The aim here is to find the pressure that gives MoP (WC type) a density of 7.26 g/cm³, within 0.02 g/cm³. I ran the calculations with PBE in VASP. The available settings are 0, 4, 8 and 16 GPa. No runs are possible between or beyond these values.

The search began at 16 GPa, with a result of 7.75 g/cm³.

The value so far is too high. Since pressure raises the density, I moved to 4 GPa, which gave 7.39 g/cm³.

A linear estimate from the last two runs points to about -0.3 GPa. I used 0 GPa, the closest available setting, and it gave 7.26 g/cm³.

Since this lies within the tolerance, no further runs were needed. The search took three runs in total.